Biaxial strain in the (0001) plane as a control on the band gap of AlGaO3 (R-3)

Calculations with HSE06@PBE in GPAW serve to locate the biaxial strain in the (0001) plane at which AlGaO3 (R-3) reaches a band gap of 5.34 eV, within 0.02 eV. Relaxation of the crystal structures had been done beforehand with PBE. Runs are possible at -1.6, -0.8, 0 and +0.8 % only, so the answer has to be one of these settings.

The search begins at 0 %, with a result of 5.52 eV.

The result lies above the target. To find out which way to move, the next run is made at +0.8 %, which gives 5.35 eV. Here the target of 5.34 eV is met within the tolerance, after two runs in total.